Selecting from crystals that contain nitrogen by minimum direct gap

Among 12 crystals that contain nitrogen, we look for one with a minimum direct gap of 0.6 eV within 0.1 eV, calculating candidates one at a time with BLYP in SIESTA 5.4.2. The calculations use structures previously relaxed with r2SCAN. The known mean atomic mass of the candidates is as follows:

| candidate | structure | mean atomic mass (u) |
|---|---|---|
| YIn2N3 | C2/c | 60.09 |
| Zn2PN3 | Cmc2_1 | 33.96 |
| NaNO2 | Imm2 | 17.25 |
| YN | rock salt | 51.46 |
| VZn2N3 | Cmc2_1 | 37.29 |
| TaZn2N3 | Cmc2_1 | 58.96 |
| Al5GaN6 | P4/mmm | 24.06 |
| YAl5N6 | P4/mmm | 25.65 |
| Ga3In2N5 | R3m | 50.88 |
| Al3GaIn4N8 | P3m1 | 45.13 |
| Al5InN6 | P4/mmm | 27.81 |
| Si3N4 | Fd-3m | 20.04 |

For crystals that contain nitrogen, earlier results indicate that the minimum direct gap is mostly smaller where the mean atomic mass is higher. This guides the choice.

1. The first candidate, Si3N4, gives 3.6 eV.
2. The value exceeds the target, so YN, with a higher mean atomic mass of 51.46 u, comes next and gives 0.7 eV.

The search therefore ends here, with this crystal as the one sought.